## Picking one of the crystals that contain ruthenium by its density of states near the Fermi level

Our question: which of 11 crystals that contain ruthenium has a density of states near the Fermi level of 0.848 states/eV per atom, within 0.040 states/eV per atom? We calculate the density of states near the Fermi level for one candidate at a time, with rSCAN in GPAW. All structures had already been relaxed with r2SCAN. The calculations here used those structures. We already know the mean atomic mass for every candidate. Here it is:

```json
[
  {"candidate": "Al4Ni3Ru", "structure": "P4/mmm", "mean atomic mass (u)": 48.13},
  {"candidate": "IrRu5", "structure": "R32", "mean atomic mass (u)": 116.26},
  {"candidate": "Al3RhRu2", "structure": "P4/mmm", "mean atomic mass (u)": 64.33},
  {"candidate": "PtRuW2", "structure": "Pmm2", "mean atomic mass (u)": 165.96},
  {"candidate": "TaRu3", "structure": "Cu3Au type", "mean atomic mass (u)": 121.04},
  {"candidate": "NbRu", "structure": "P4/mmm", "mean atomic mass (u)": 96.99},
  {"candidate": "Al3AuRu2", "structure": "P4/mmm", "mean atomic mass (u)": 80.01},
  {"candidate": "Al3NiRu2", "structure": "P-3m1", "mean atomic mass (u)": 56.96},
  {"candidate": "Al3CuRu2", "structure": "P4/mmm", "mean atomic mass (u)": 57.77},
  {"candidate": "Al5Ni3CuRu", "structure": "P4mm", "mean atomic mass (u)": 47.56},
  {"candidate": "Pt3Ru", "structure": "Cu3Au type", "mean atomic mass (u)": 171.58}
]
```

We can use a trend seen in crystals that contain ruthenium. Those with a higher mean atomic mass mostly have a higher density of states near the Fermi level. We start with Al3CuRu2. The result is 0.312 states/eV per atom. Since the value is too low, a crystal with a higher mean atomic mass is chosen next. This is IrRu5, with 116.26 u, and it gives 0.830 states/eV per atom. We have found the crystal we were looking for. The search is over.